We ask at which pressure the density of states near the Fermi level of ZnPt2Sn (F-43m) reaches 0.41 states/eV per atom, within 0.01 states/eV per atom, and answer this with PBE calculations in FLEUR MaX-R8.1. All calculations start from crystal structures that were first relaxed with PBEsol. Calculations are available only at the following settings: 0, 4, 8, 12 and 16 GPa.

The first run, at 12 GPa, gives 0.43 states/eV per atom. This is too high, and a single run does not show which way to go, so a second run is made at 8 GPa. It gives 0.46 states/eV per atom. Fitting a straight line to the last two results gives an estimate of about 14.7 GPa. The nearest available choice is 16 GPa, where the calculation returns 0.41 states/eV per atom. The value falls within the tolerance, and the search stops here, having used three runs.